The goal is a band gap of 3.271 eV for Sc2Sn2O7 (Fd-3m), give or take 0.010 eV. The question is what pressure gets there. We use PBEsol calculations in CP2K 2026.2 to find out. Runs were possible at a fixed set of settings only. These were 0, 3, 6 and 12 GPa.

At 0 GPa, the calculation gives 3.004 eV. A value that is too low at an end of the range leaves just one direction to go. So the search moves to 6 GPa. This run gives 3.149 eV. A linear estimate from the last two results points to about 11.0 GPa. We run the closest setting, 12 GPa, and get 3.271 eV. This is close enough to the target of 3.271 eV. The search stops after three runs.